## Locating a crystal with a given longitudinal speed of sound among crystals of space group Cmmm

Here the search runs over 11 crystals of space group Cmmm, seeking a longitudinal speed of sound of 8.00 km/s within 0.10 km/s. We compute one candidate at a time, with rigid-ion Morse in LAMMPS 22 Jul 2025.

The volume per atom of each candidate is known from earlier calculations and is listed below.

```
candidate	volume per atom (Å³)
TiSiGe2O8	9.39
GeSnO4	10.64
TiSnO4	11.20
Ba3Ti2SnO9	13.22
TiGeO4	9.92
TiSiO4	9.37
Ba2CaSn3O9	13.67
ZrGe3O8	10.23
GeSn3O8	11.28
SiGeSn2O8	10.36
BaSr2Zr3O9	14.51
```

Among crystals of space group Cmmm, a larger volume per atom has mostly gone together with a lower longitudinal speed of sound in earlier results, and we use this to choose.

1. For the first candidate, BaSr2Zr3O9, the calculation gives 7.53 km/s.
2. The value is below the target, so we turn to a crystal with a smaller volume per atom. For Ba2CaSn3O9, at 13.67 Å³, the result is 6.45 km/s.
3. This is a step in the wrong direction: Ba2CaSn3O9 departs from the target despite the rule of thumb. So the volume per atom does not decide everything, and we carry on. To bring the value up, we pick GeSn3O8, whose volume per atom of 11.28 Å³ is smaller. This yields 7.64 km/s.
4. The linear estimate from the last two results places the target near a volume per atom of 10.56 Å³. The closest remaining candidate is GeSnO4, at 10.64 Å³, which yields 8.04 km/s.

This result is within the tolerance of the target value, so the search stops, having needed four runs.